To find the biaxial strain in the (11-20) plane at which the effective electron mass of La2I3Br3 (P-6) comes to 1.512 mₑ, give or take 0.020 mₑ, I did a series of PBEsol runs in SIESTA. The only settings available for runs are -3, -2, -1 and 0 %.

I began with -3 % and got 1.442 mₑ. The next run uses -1 % and gives 1.657 mₑ. I chose it because the first run, made at the extreme setting, gave a result that was too low, so only settings on one side were left.

By a straight line through the two latest results the target lies at about -2.3 %. At -2 %, the closest available, I get 1.517 mₑ. That is within the tolerance, so the search ends here.